**The biaxial strain in the (010) plane at which ZrTiO4 (Pc) reaches a target minimum direct gap**

The aim is to find the biaxial strain in the (010) plane that brings the minimum direct gap of ZrTiO4 (Pc) to 2.973 eV within 0.006 eV. We calculate this with PBEsol in SIESTA 5.4.2. We use crystal structures that were previously relaxed with LDA. We compute this quantity only at -3.6, -2.4, -1.2 and 0 %.

We start at 0 % and obtain 3.002 eV.

The search starts at one end of the range, where the value turns out too high. The remaining settings all lie on one side, and the run with −2.4 % returns 2.976 eV.

This result lies within the tolerance, and the search ends.